Search over strain along [11-20] under uniaxial stress for SiGe (wurtzite): the maximum zone-centre phonon frequency without LO shift should come to 405.7 cm⁻¹ within 0.7 cm⁻¹. Calculations: PBEsol, GPAW. Runs are limited to -2.4, -1.2, 0, +1.2 and +2.4 %.

Starting at 0 %, the result is 407.1 cm⁻¹. This is too high, but one point gives no direction. Trying +1.2 %, which gives 405.4 cm⁻¹. That is near enough to 405.7 cm⁻¹, so the search ends after two runs.